Sommerfeld coefficient across crystals that contain aluminium: progress toward a match

Our aim was to identify, among 14 crystals that contain aluminium, a crystal with a Sommerfeld coefficient of 4.7 mJ/(K²·mol of atoms) to within 0.2 mJ/(K²·mol of atoms). Each candidate's Sommerfeld coefficient was calculated in turn with PBEsol+DMFT in w2dynamics. Before these calculations, the crystal structures had been relaxed with PBEsol. The DMFT results are for the paramagnetic state at 600 K.

The table below lists the quasiparticle mass enhancement of the candidates, taken from calculations carried out earlier.

\begin{tabular}{lrr}
\hline
candidate & structure & mass enhancement \\
\hline
Al3Co4Ge & Pmmm & 1.54 \\
TiAl5AgW2 & Fmm2 & 1.06 \\
V2AlFe3 & P4/mmm & 1.68 \\
Al3Ni4 & I4/mmm & 1.29 \\
TaAlCoIr & P4mm & 1.17 \\
AlCo3Ni4 & P2/m & 2.21 \\
Al3Fe4Ni & Cmmm & 1.80 \\
AlFe2Sn & Heusler & 1.52 \\
TiAl10W & P312 & 1.17 \\
Zr3Al3PdRh2 & P-62m & 1.02 \\
Al4Co3Ni2Ru3 & P2/m & 1.53 \\
Ti4Al3CoCu8 & P4/mmm & 1.56 \\
Al3Pd5 & Cmmm & 1.02 \\
AlFe & CsCl type & 1.71 \\
\hline
\end{tabular}

Within crystals that contain aluminium, earlier results show the quasiparticle mass enhancement and the Sommerfeld coefficient rising together for the most part, with a larger quasiparticle mass enhancement mostly meaning a larger Sommerfeld coefficient, and this informed the order of the search.

The search opened with AlFe, which gave 5.6 mJ/(K²·mol of atoms). The result was too high. We therefore chose a candidate with a smaller quasiparticle mass enhancement, Ti4Al3CoCu8 with 1.56, and obtained 3.7 mJ/(K²·mol of atoms). Drawing a straight line through the two most recent results points to a quasiparticle mass enhancement of roughly 1.64. Among the candidates left, V2AlFe3 lies closest, at 1.68, and its calculation returned 4.8 mJ/(K²·mol of atoms). The target of 4.7 mJ/(K²·mol of atoms) is therefore met by V2AlFe3, with a value of 4.8 mJ/(K²·mol of atoms), and three runs were needed to find it.